Among 11 crystals of space group Pm, we look for one whose formation energy equals -0.346 eV/atom, within 0.040 eV/atom, calculating one candidate after another with rev-vdW-DF2 in VASP. Earlier calculations give the mean nearest-neighbour distance of each candidate, as listed below.

| candidate | mean nearest-neighbour distance (Å) |
|---|---|
| WMo3Te6SeS | 2.605 |
| TaWS4 | 2.431 |
| WMo3Te5S3 | 2.542 |
| NbW3Se7S | 2.552 |
| Ge5Sn3Se4S4 | 2.537 |
| W4TeSe4S3 | 2.484 |
| Re2W2Te7Se | 2.675 |
| ScB3N4 | 1.561 |
| AlB3N4 | 1.543 |
| W4Te7Se | 2.690 |
| WMoSe3S | 2.477 |

Among crystals of space group Pm, a larger mean nearest-neighbour distance mostly goes with a higher formation energy, according to earlier results. The search uses this to choose among the candidates. The search begins with AlB3N4. Its formation energy comes out at -1.096 eV/atom. Too low, so we turn to TaWS4, whose mean nearest-neighbour distance of 2.431 Å is larger. It gives -1.077 eV/atom. This is too low, so the next candidate has a larger mean nearest-neighbour distance: W4Te7Se, at 2.690 Å. It gives -0.105 eV/atom. From a straight line through the two latest points, the target lies at a mean nearest-neighbour distance of about 2.626 Å. Among the rest, WMo3Te6SeS with 2.605 Å is closest. It returns -0.343 eV/atom. With this result, the crystal matches the target, and the search finishes.